# Biaxial strain in the (001) plane required for a target minimum direct gap in AlB2PN2 (I-4m2)

Target: a minimum direct gap of 1.454 eV for AlB2PN2 (I-4m2), to within 0.006 eV. Variable: biaxial strain in the (001) plane. Calculations: r2SCAN, GPAW 26.7.0. Lattice parameters and atomic positions come from an earlier relaxation with PBEsol. Calculations are available only at -2.4, -1.2, 0, +1.2 and +2.4 %.

At 0 %, the calculation yields 1.488 eV. This is too high. The direction of the dependence is not yet known, so a second run is made at +1.2 %. It gives 1.514 eV. By a linear estimate from the two latest runs, the target lies at about -1.6 %. The run is made at -1.2 %, the nearest possible setting, and gives 1.454 eV. This is within the tolerance of the target, and the search ends.